## A crystal with a set mean nearest-neighbour distance, sought among crystals of space group I4/mmm

Which of 10 crystals of space group I4/mmm has a mean nearest-neighbour distance of 2.412 Å, to within 0.040 Å? To answer this, the mean nearest-neighbour distance is calculated for one candidate at a time, with rVV10 in Quantum ESPRESSO.

The mean atomic mass is already known for every candidate and is listed in the table below.

```
candidate  mean atomic mass (u)
Hf2Cd                    156.46
CdHg2                    171.20
CsO2                      54.97
CaPd2P2                   62.97
LaPd2P2                   82.74
Hf3Te2                   158.13
Ca3H2I4                   69.98
PbSe                     143.09
Ti2Cd                     69.38
ZnPb2F6                   65.97
```

Earlier results for crystals of space group I4/mmm show that those with a higher mean atomic mass mostly have a larger mean nearest-neighbour distance. This guides the choice of the next candidate. The search begins with LaPd2P2, for which the calculation gives 2.570 Å. As the result lies above the target, the next choice is CaPd2P2, with a lower mean atomic mass of 62.97 u. It gives 2.510 Å. That is too high, so the next candidate is a crystal with a lower mean atomic mass: CsO2, whose mean atomic mass is 54.97 u. It gives 1.883 Å. At this point the search stops. To fit, a crystal would need a mean atomic mass somewhere between 54.97 u and 62.97 u, as the rule behind the search and the values obtained so far suggest. None of the untried candidates has a mean atomic mass in that interval. The nearest value was 2.510 Å, for CaPd2P2.